For CaSO4 (Cmcm), we search for the strain along [100] under uniaxial stress that gives a transverse strain of 0.109 % within 0.020 %, calculating each setting with PBEsol in VASP. Keep in mind that calculations are available only at -1.6, -0.8, +0.8 and +1.6 %, so the answer has to be one of these settings.

We start at −1.6 % and obtain 0.242 %. So far the result is too high. Recall that a crystal that is stretched in one direction usually shrinks across it. Following that, we try −0.8 % next and obtain 0.121 %. The target is met within the tolerance, and the search is complete.